Which of 13 crystals that contain germanium has a density of 12.915 g/cm³, within 0.300 g/cm³? Candidates are run in turn with PBEsol in VASP.

For guidance, the mean atomic mass of each candidate is known and tabulated here.

<table>
<tr><th>candidate</th><th>structure</th><th>mean atomic mass (u)</th></tr>
<tr><td>ZrTa2Ge3</td><td>P-3m1</td><td>111.84</td></tr>
<tr><td>Mg2CdGeO4</td><td>Cm</td><td>37.21</td></tr>
<tr><td>MnCoNiGe</td><td>F-43m</td><td>61.30</td></tr>
<tr><td>HfSi2Ge2C</td><td>Imm2</td><td>65.32</td></tr>
<tr><td>TaGe</td><td>NiAs type</td><td>126.79</td></tr>
<tr><td>MgFeGe</td><td>P-62m</td><td>50.93</td></tr>
<tr><td>CoIrSi2Ge2</td><td>R-3m</td><td>75.43</td></tr>
<tr><td>Be2GeSnP4</td><td>I-4</td><td>41.66</td></tr>
<tr><td>Si3GeSn2As8</td><td>Pm</td><td>70.98</td></tr>
<tr><td>NbGe2</td><td>P6_222</td><td>79.39</td></tr>
<tr><td>Pt6Si2Ge</td><td>Cmcm</td><td>144.36</td></tr>
<tr><td>NbFe6Ge6</td><td>P6/mmm</td><td>66.44</td></tr>
<tr><td>ZrHfGe2N4</td><td>Pmm2</td><td>58.88</td></tr>
</table>

Guiding rule, from earlier results for crystals that contain germanium: the mean atomic mass and the density mostly rise together, so a higher mean atomic mass points to a higher density. The search begins with MnCoNiGe, for which the result is 8.844 g/cm³. The result is too low. ZrTa2Ge3, with a higher mean atomic mass (111.84 u), follows and gives 10.159 g/cm³. Since the result is below target, Pt6Si2Ge is chosen for its higher mean atomic mass of 144.36 u. It gives 15.294 g/cm³. By a linear estimate the target corresponds to a mean atomic mass of about 129.29 u. The nearest remaining candidate, TaGe (126.79 u), gives 12.783 g/cm³. That matches the target of 12.915 g/cm³, so this crystal is the one sought. The search is complete after four runs.